**The effective electron mass of crystals that contain zirconium and a search for a target value**

Here the question is which of 10 crystals that contain zirconium has an effective electron mass of 1.571 mₑ, within 0.050 mₑ. To answer it, I calculate the effective electron mass with SCAN in VASP, one crystal at a time. All structures come from an earlier relaxation with PBEsol. I start from the band gap of each candidate, known from earlier calculations:

| candidate | band gap (eV) |
|---|---|
| Zr3HfO8 (P2) | 4.91 |
| Zr3Sn3N8 (R-3m) | 0.42 |
| BaSrZr2O6 (Amm2) | 3.84 |
| ZrO2 (P2_1/c) | 4.13 |
| Ba3ZrTi2O9 (Pmm2) | 2.61 |
| Sr2ZrPbO6 (P4mm) | 1.24 |
| ZrSn2Pb3O9 (Amm2) | 3.07 |
| Zr2HfTiPb4O12 (Amm2) | 2.59 |
| Zr2HfGeO8 (Amm2) | 2.96 |
| La2Zr2O7 (Fd-3m) | 4.42 |

Earlier results for crystals that contain zirconium show that those with a larger band gap mostly have a larger effective electron mass. I use this to guide my choice.

I start with Zr2HfGeO8, whose effective electron mass comes out as 0.613 mₑ. That is too low, so I turn to a crystal with a larger band gap: La2Zr2O7, whose band gap is 4.42 eV. It gives 1.050 mₑ. The value falls short of the target, so I move to Zr3HfO8, whose band gap of 4.91 eV is larger. The calculation gives 1.545 mₑ. That matches the target of 1.571 mₑ, and I stop after three runs.